For NaLiTaNbO6 (R3), the task is to locate the biaxial strain in the (0001) plane that gives a mean nearest-neighbour distance of 1.9831 Å, with a tolerance of 0.0010 Å. The runs are done with PBE in VASP. It is worth keeping in mind that the runs are limited to a fixed set of settings, namely -2.4, -1.6, -0.8 and 0 %.

We start at -0.8 % and obtain 1.9756 Å. As stretching a crystal usually moves its atoms apart, and the present value is too low, the search moves towards 0 %. With this setting we obtain 1.9833 Å. This is within the tolerance of the target, so the search ends here. An interpolation between the runs suggests that the value would be exactly 1.9831 Å at about -0.021 %.